Goal: find the biaxial strain in the (001) plane at which ZnSe (zinc blende) has a minimum direct gap of 1.34 eV, give or take 0.02 eV. Method: WC in SIESTA. The settings we could run are 0, +1.2, +2.4 and +3.6 %. Nothing in between was computed.

Starting at +2.4 % gives 1.12 eV.

The value is below the target, but one run says nothing about the slope. A second run at 0 % gives 1.33 eV.

That meets the target of 1.34 eV within the tolerance. The search is finished.